At which share of Pt replaced by Rh does the maximum zone-centre vibration frequency of Pt (fcc) come to 234 cm⁻¹, within 1 cm⁻¹? Calculations with PBEsol in Quantum ESPRESSO 7.5 are used to answer this. Calculations are available only at the following settings: 0, 25, 50, 75 and 100 %.

At 100 %, the first run yields 238 cm⁻¹.

The first run was made at a setting at one end of the range, and its value was too high, so only settings on one side remain. The next run therefore uses 75 %, which gives 235 cm⁻¹. This is within the tolerance, and the search ends after two runs.